This memo records a search for the strain along [100] under uniaxial stress at which Cd5HgTe3Se3 (Cm) has a volume per atom of 31.32 Å³, within 0.01 Å³, using PBEsol in VASP 6.6.1. Runs are available only at the following settings: -0.5, 0, +0.5 and +1 %.

Run 1 at 0 %: 31.29 Å³. The current value is too low. Since stretching a crystal usually gives it more volume, the next run uses +1 %. It gives 31.37 Å³. The last two runs, joined by a straight line, give an estimate of about +0.38 %. The next run is at +0.5 %, the nearest setting available, and gives 31.32 Å³. The target of 31.32 Å³ is met within tolerance, and the search stops here.